## Search for the biaxial strain in the (0001) plane that gives ZrMoN2 (P-3m1) a target volume per atom

At which biaxial strain in the (0001) plane does ZrMoN2 (P-3m1) have a volume per atom of 10.579 Å³? A deviation of up to 0.040 Å³ is accepted. The search uses PET-OMAD-S calculations run in UPET. No runs can be made at settings other than -4.5, -3, -1.5 and 0 %.

The first run is made at 0 %. It gives 10.833 Å³.

The current value is too high. It is known that stretching a crystal usually gives it more volume. The next setting is chosen on that basis. The run uses -3 %. It gives 10.351 Å³.

A linear estimate from the last two runs gives about -1.6 %. The closest setting available is -1.5 %. The run there gives 10.598 Å³.

This value is within the tolerance around the target of 10.579 Å³. The search is complete after three runs.

The table below lists all runs described above, in the order in which they were made.

\begin{tabular}{lr}
\hline
strain (\%) & volume per atom (Å³) \\
\hline
0 & 10.833 \\
-3 & 10.351 \\
-1.5 & 10.598 \\
\hline
\end{tabular}